We want the transverse strain of YSc2N3 (P-3m1) to be 0.408 %, within 0.040 %. The question is which strain along [0001] under uniaxial stress gives this. Calculations with PBE in VASP 6.6.1 answer it. Calculations are available only at -2, -1, +1 and +2 %.

At -1 %, the first calculation gives 0.192 %. We have a value that is too low. It is known that a crystal that is stretched in one direction usually shrinks across it. This points to -2 % as the next setting. That run gives 0.398 %. The result lies within the tolerance. We are done after two runs.